This brief seeks the pressure that brings the mean nearest-neighbour distance of Na3SbS4 (I-43m) to 2.5509 Å within 0.0010 Å, using r2SCAN in GPAW. Runs can be performed only at 0, 0.5, 1 and 2 GPa.

The first run, at 0 GPa, gives 2.5661 Å. With the result too high and given that pressure usually brings the atoms closer together, the search moves to 0.5 GPa: 2.5585 Å. The straight line through the two most recent runs meets the target at about 1.00 GPa. At 1 GPa, the nearest setting, the result is 2.5515 Å. That is close enough to 2.5509 Å, and the search finishes here.